**Which of the crystals that contain silicon has the wanted maximum zone-centre phonon frequency without LO shift**

Of 12 crystals that contain silicon, one is sought whose maximum zone-centre phonon frequency without LO shift is 1053 cm⁻¹, within 30 cm⁻¹. Runs use PET-MAD-S 1.6 in UPET 0.3.1, one candidate after another.

The table lists the mean atomic mass of each candidate, which is already known.

```
candidate          mean atomic mass (u)
K2HgSiSe4 (I-4)                   77.84
Si7Ge (P-43m)                     33.65
CdSiN2 (R3m)                      42.13
Si3Ge2SnN8 (Pm)                   32.88
Si3Sn4Pb9 (P3m1)                 151.49
Ta3SiGe4 (P-43m)                 107.68
ZrTa2MoSi2 (Fmm2)                100.87
SiGe2 (Imm2)                      57.78
HfMoSiC (R3m)                     78.63
Ti3NbSi4 (Pm)                     43.61
LaRh3Si2 (P6/mmm)                 83.97
Ag2HgSi (F-43m)                  111.10
```

In earlier results for crystals that contain silicon, the maximum zone-centre phonon frequency without LO shift was mostly lower where the mean atomic mass was higher. This rule, limited to crystals that contain silicon, informs the selection. The first candidate is Ta3SiGe4, with a maximum zone-centre phonon frequency without LO shift of 302 cm⁻¹. Too low. The next candidate should have a lower mean atomic mass, so Si3Ge2SnN8 (32.88 u) is tried. It gives 1044 cm⁻¹. The crystal matches the target of 1053 cm⁻¹, so no further crystals need checking.